Our target is a density of 12.70 g/cm³ for Rh (fcc), within 0.03 g/cm³. We vary the pressure and calculate each setting with MS2 in GPAW 26.7.0. We treat the settings as a discrete list: 0, 5, 10 and 15 GPa. A run at any value outside this list is not possible.

The first run, at 10 GPa, gives 12.91 g/cm³.
So far the result is too high. We know that pressure raises the density. This points us to 0 GPa, and the run there gives 12.51 g/cm³.
If we draw a straight line through the last two results, it hits the target near 4.7 GPa. At 5 GPa, the nearest setting, we obtain 12.72 g/cm³.
We stop here: 5 GPa gives 12.72 g/cm³, close enough to 12.70 g/cm³, and the search takes three runs.